# La2ScFeO6 (R-3): density against strain along [0001] under uniaxial stress

Aim: find the strain along [0001] under uniaxial stress at which La2ScFeO6 (R-3) has a density of 6.24 g/cm³ (tolerance 0.01 g/cm³). Method: PET-OMat-S, run in UPET 0.3.1. Only -3, -1.5, 0, +1.5 and +3 % can be run, and nothing else is available.

Began at 0 % and got 6.18 g/cm³. As the value is too low and stretching a crystal usually lowers its density, the search moves to −3 %. This gives 6.31 g/cm³. A straight line through the last two runs reaches the target at about −1.4 %. Nearest available setting is −1.5 %, which gives 6.24 g/cm³. Inside the tolerance, so search finished. Total: three runs.